# Adjusting biaxial strain in the (001) plane to reach a target volume per atom for MgSiO3 (C2/c)

Goal: a volume per atom of 11.546 Å³ for MgSiO3 (C2/c), within 0.050 Å³, by adjusting the biaxial strain in the (001) plane. All runs use PW91 in VASP. In this workflow I am limited to the settings -3, -1.5, 0, +1.5 and +3 %.

Starting at 0 %, I get 11.082 Å³. So far the result has been too low. Stretching a crystal usually gives it more volume, which is why I chose +3 % for the next run. The result was 11.579 Å³. The search is complete after two runs, as the result falls within the tolerance. If I interpolate between the runs, exactly 11.546 Å³ corresponds to roughly +2.80 %.